For InAg5Sn2 (Pmm2), a density of 9.45 g/cm³ is targeted, with a tolerance of 0.03 g/cm³. The pressure is varied, and each setting is calculated with PBE in VASP. The available runs cover the settings 0, 1, 2 and 4 GPa. No other setting can be run.

The initial setting is 0 GPa. It gives 8.95 g/cm³.

The last result was too low. The correction follows from the fact that pressure raises the density. The next run was made at 1 GPa. This gave 9.09 g/cm³.

The last two runs suggest, by a linear estimate, a setting of about 3.6 GPa. The closest available one is 4 GPa. It gives 9.45 g/cm³.

This value is within the tolerance. The search ends after three runs.